## Finding the biaxial strain in the (100) plane at which ZnHgTeSe (Pmm2) reaches a given density

Runs with PBE+D3 in GPAW were made to find the biaxial strain in the (100) plane at which ZnHgTeSe (Pmm2) had a density of 6.91 g/cm³, within 0.01 g/cm³. Runs were possible only at the following settings: -1, -0.5, 0, +0.5 and +1 %.

At 0 %, the first run gave 6.87 g/cm³.

The run left the value too low. As stretching a crystal usually lowers its density, the setting was moved to −1 %, and the result was 6.94 g/cm³.

A linear estimate from the last two runs put the target at about −0.57 %, so the next run was made at the nearest available setting, −0.5 %. It gave 6.91 g/cm³.

With the result within the tolerance around the target of 6.91 g/cm³, the search was complete after three runs.